## Finding the strain along [001] under uniaxial stress at which NaGa4 (I4/mmm) reaches a target maximum zone-centre phonon frequency without LO shift

Using PBEsol in GPAW 26.7.0, we searched for the strain along [001] under uniaxial stress at which the maximum zone-centre phonon frequency without LO shift of NaGa4 (I4/mmm) equalled 245.2 cm⁻¹ within 0.5 cm⁻¹. The available settings were -0.5, 0, +0.5 and +1 %, and no calculations were made between or beyond them.

A first run was made at 0 %. It gave 248.4 cm⁻¹. Too high, but one run alone did not reveal which way to move. A run at +1 % followed and gave 241.6 cm⁻¹. Drawing a straight line through the last two results, we estimated the target at about +0.47 %. We ran at +0.5 %, the nearest available setting, and obtained 245.1 cm⁻¹. The value was within the tolerance of the target, which ended the search.

The table below lists every run described above, in the order in which it was carried out.

| strain (%) | max. phonon at Γ, no LO shift (cm⁻¹) |
|---|---|
| 0 | 248.4 |
| 1 | 241.6 |
| 0.5 | 245.1 |